At which share of Bi replaced by Sb does CuBiS2 (Pnma) attain a mean nearest-neighbour distance of 2.335 Å, to within 0.002 Å? This was determined from PBEsol calculations performed with the unnamed code. Calculations are available only at the following settings: 0, 25, 50, 75 and 100 %.

The search started at 0 % with a result of 2.350 Å. Since the initial calculation was performed at the extreme setting and already exceeded the target, the search could continue in one direction only. The setting 50 % was examined next and yielded 2.334 Å. The tolerance is thus satisfied, and the search terminates after two runs.